# Share of Ge replaced by B required for a specified lattice parameter b in Ge3Sn (Pmn2_1)

Objective: find the share of Ge replaced by B at which the lattice parameter b of Ge3Sn (Pmn2_1) reaches 8.296 Å, within 0.010 Å. Method: GFN1-xTB calculations in tblite 0.8.0. Only the settings 0, 4.17, 8.33 and 16.67 % can be run.

Run 1 at 0 %: 8.373 Å.

First run at an extreme setting: value too high. Remaining settings are all on one side. Next run: 4.17 %, result 8.298 Å. The target of 8.296 Å is met within tolerance, and the search stops here.